Density of states near the Fermi level of crystals that contain titanium: search for a target value

The task is to find which of 11 crystals that contain titanium has a density of states near the Fermi level of 0.419 states/eV per atom, within 0.010 states/eV per atom. The density of states near the Fermi level is calculated for one candidate at a time with r2SCAN in GPAW 26.7.0. Values of volume per atom for each candidate, from earlier calculations, are listed below.

\begin{tabular}{lrr}
\hline
candidate & structure & volume per atom (Å³) \\
\hline
TiNiGe & P-62m & 13.70 \\
ZrTi2MoGe4 & C2/m & 17.77 \\
TiAlRh2 & P4/mmm & 14.24 \\
TiMo & Cmmm & 15.85 \\
TiNbAl2Ru4 & P4/mmm & 14.26 \\
Ti2V2Si3Ge & Pmmm & 14.04 \\
TiCrAlC & P-3m1 & 12.32 \\
TiVWC2 & R3m & 11.15 \\
ZrTi2CN2 & I4/mmm & 10.77 \\
TiAl3 & Cu3Au type & 15.48 \\
ZrTi2TaSi4 & Pmmm & 15.70 \\
\hline
\end{tabular}

Earlier results show that densities of states near the Fermi level of crystals that contain titanium mostly rise with their volumes per atom. The choice of candidates follows this. For TiNbAl2Ru4, the first candidate, the calculated density of states near the Fermi level is 0.612 states/eV per atom. Since the value is above the target, TiCrAlC is chosen next for its smaller volume per atom of 12.32 Å³. It yields 0.417 states/eV per atom. This crystal is the one sought, and the search ends.